Which of 15 lanthanum-doped crystals reaches a change in volume per atom of 4.0 %, within 0.4 %? We compute candidates one by one using PBEsol in VASP.

The distances to the site's neighbours of the candidates come from earlier calculations and are listed below.

```
candidate,crystal structure,defect,mean distance to neighbours (Å)
BaFe2As2,I4/mmm,"La-doped, cell of 25 atoms",3.590
SrSe,I4/mmm,"La-doped, +3% biaxial strain in the (001) plane, cell of 32 atoms",3.068
YH3O3,P6_3,"La-doped, cell of 28 atoms",2.568
SrTiO3,cubic perovskite,"La-doped, cell of 40 atoms",2.707
HfSiC2,R3m,"La-doped, cell of 28 atoms",2.366
CaHF,half-Heusler,"La-doped, cell of 24 atoms",2.413
BaSrTiSnO6,F-43m,"La-doped, cell of 40 atoms",2.791
ZrHf3O8,Amm2,"La-doped, cell of 24 atoms",2.398
Zr2HfTiO8,P-42m,"La-doped, cell of 24 atoms",2.447
HfSnO4,Pmn2_1,"La-doped, cell of 24 atoms",2.331
NaCu2,cubic Laves,"La-doped, cell of 24 atoms",3.050
BaB6,Pm-3m,"La-doped, cell of 28 atoms",3.093
BaPtSi3,I4mm,"La-doped, cell of 25 atoms",3.307
BaSrZrGeO6,F-43m,"La-doped, cell of 40 atoms",2.750
BaSr3F8,Pm-3m,"La-doped, cell of 24 atoms",2.478
```

Within lanthanum-doped crystals, earlier results show that a larger distance to the site's neighbours mostly means a smaller change in volume per atom. The search relies on this rule for these crystals only.

1. La-doped ZrHf3O8 goes first, with a change in volume per atom of 6.9 %.
2. That is too high, so we move to a crystal with a larger distance to the site's neighbours: La-doped BaSrZrGeO6, at 2.750 Å. It gives -0.1 %.
3. From the last two results, a straight line places the target at a distance to the site's neighbours of about 2.544 Å. La-doped YH3O3, with 2.568 Å, lies closest and yields 4.2 %.

That settles it. This crystal is the one sought, found after three runs.